Which of the crystals that contain barium has the wanted density of states near the Fermi level

The target is a density of states near the Fermi level of 0.396 states/eV per atom, with a tolerance of 0.010 states/eV per atom, among 10 crystals that contain barium. Each candidate is calculated separately with PBEsol in GPAW 26.7.0.

Earlier calculations give the mean nearest-neighbour distance for every candidate, listed below.

```
candidate           mean nearest-neighbour distance (Å)
BaGa4Sn (P3m1)                                    2.887
BaSrNb2O6 (Fm-3m)                                 2.190
BaSiBH (P3m1)                                     1.790
BaSn2P2 (I4/mmm)                                  2.892
BaAs2 (P6/mmm)                                    2.925
BaZn2Sn2 (P4/nmm)                                 2.878
BaCuSnSe4 (I4mm)                                  2.746
BaAl2In2 (Imm2)                                   2.907
Ba2CuHgO4 (P4/mmm)                                2.146
BaPtSi3 (I4mm)                                    2.632
```

In earlier results for crystals that contain barium, the mean nearest-neighbour distance and the density of states near the Fermi level mostly rise together. A larger mean nearest-neighbour distance therefore points to a higher density of states near the Fermi level, and that guides the choice.

First up is BaSiBH. Its density of states near the Fermi level comes out at 0.093 states/eV per atom. Too low. The next candidate is BaPtSi3, whose mean nearest-neighbour distance is larger at 2.632 Å, and it gives 0.329 states/eV per atom. From the last two results, the linear estimate is a mean nearest-neighbour distance of about 2.871 Å. Among those left, BaZn2Sn2 is nearest with 2.878 Å. It gives 0.274 states/eV per atom. The value for BaZn2Sn2 went away from the target despite its mean nearest-neighbour distance, so that property alone does not settle it. The search goes on from here. Since the value falls short, a candidate with a larger mean nearest-neighbour distance comes next. That is BaAs2 (2.925 Å), which gives 0.467 states/eV per atom. The result is above the target, so I moved to a crystal with a smaller mean nearest-neighbour distance, namely BaGa4Sn at 2.887 Å. It gives 0.392 states/eV per atom. With this result inside the tolerance, the search is complete after five runs.